At which biaxial strain in the (001) plane does the density of Al3SbAsP (Cm) come to 3.390 g/cm³, within 0.009 g/cm³? We find out with PBEsol in VASP. Our data set gives results at 0, +1.5, +3 and +4.5 % only.

The search starts at 0 %, with a result of 3.566 g/cm³. Here stretching a crystal usually lowers its density. Our result is too high, so +1.5 % is the sensible next step. It yields 3.505 g/cm³. The linear estimate from the last two runs is about +4.3 %. The nearest setting we can use is +4.5 %. The result is 3.394 g/cm³. The result is within the tolerance, so no further run is needed.